Which of 12 crystals of four elements has a refractive index of 2.13, within 0.03? Refractive index is calculated for one candidate at a time with PBEsol in VASP.

For each candidate, the minimum direct gap from earlier calculations is listed below.

| candidate | structure | minimum direct gap (eV) |
|---|---|---|
| ZrHf2GeO8 | I-42m | 4.352 |
| BaTaSbO6 | P312 | 2.706 |
| Y2AlGaO6 | P-6m2 | 3.274 |
| ScAl2GaO6 | Imm2 | 2.647 |
| AlGa2BN4 | P-42m | 2.897 |
| YScInN3 | P3m1 | 1.975 |
| GaPSe2S2 | C2 | 1.813 |
| Cs2NaSbCl6 | Fm-3m | 3.153 |
| KMgBO3 | P6_3/mmc | 4.082 |
| PbSbAsO6 | P312 | 2.395 |
| Li3NbTe3Se | R3m | 1.904 |
| ScAlBi2O6 | R-3 | 2.624 |

Trend used for selection, valid for crystals of four elements: a larger minimum direct gap usually goes with a lower refractive index, according to earlier results. For Cs2NaSbCl6, the first candidate, the calculation gives 1.80. Below target. A candidate with a smaller minimum direct gap is taken: PbSbAsO6, minimum direct gap = 2.395 eV, giving 2.14. This crystal fits the search, which ends after two runs.